**GaBP2 (R3m): adjusting the share of B replaced by Al to set the lattice parameter a**

The task is to find the share of B replaced by Al that gives GaBP2 (R3m) a lattice parameter a of 3.6762 Å within 0.0200 Å. Each run is a PBE calculation in the unnamed plane-wave code. We can run the calculations at 0, 33.3, 66.7 and 100 % and at no other setting.

Starting at 100 %, the result is 3.8948 Å. The first result, taken at the outermost setting, exceeded the target. The search can only move one way from there, so 66.7 % followed, giving 3.7823 Å.

A linear estimate from the last two points puts the target near 35 %. The closest setting that can be run is 33.3 %, and it gives 3.6627 Å. The value is acceptably close to 3.6762 Å, so no further runs are needed.

All runs mentioned so far are collected below in the order they were run.

| share replaced (%) | a (Å) |
|---|---|
| 100 | 3.8948 |
| 66.7 | 3.7823 |
| 33.3 | 3.6627 |